Target formation energy -1.840 eV/atom, tolerance 0.070 eV/atom, among 11 crystals that contain gallium. Calculations one candidate at a time, PBE+U in VASP 6.6.1.

Each candidate's mean atomic mass is already available:

| candidate | mean atomic mass (u) |
|---|---|
| Eu2Ga10Co3 (P4/mbm) | 79 |
| Sr3Eu2Ga9 (R-3m) | 85 |
| GaInFe2O5 (C2/c) | 42 |
| MnGaAgO4 (Cmcm) | 42 |
| EuGa2In (I4_1/amd) | 102 |
| Gd2Ga6Au2Si3 (I4mm) | 93 |
| Ba2GaNiF9 (P2_1) | 44 |
| Mn4GaInO7 (P6_3/mmc) | 40 |
| Ga2Ni2Sb2O9 (Pbam) | 43 |
| Gd6Ga8Rh7Sn8 (Fm-3m) | 109 |
| Eu4YGa15 (R-3m) | 87 |

The choice of candidate relies on earlier results for crystals that contain gallium, in which a higher mean atomic mass mostly came with a higher formation energy. Starting with Ga2Ni2Sb2O9, the formation energy comes out as -1.650 eV/atom. The result is too high. The next candidate is Mn4GaInO7, with a lower mean atomic mass of 40 u. It gives -2.020 eV/atom. A higher mean atomic mass should raise the result. Candidate GaInFe2O5 (42 u) gives -1.826 eV/atom. That matches the target within tolerance. The search ends with this crystal.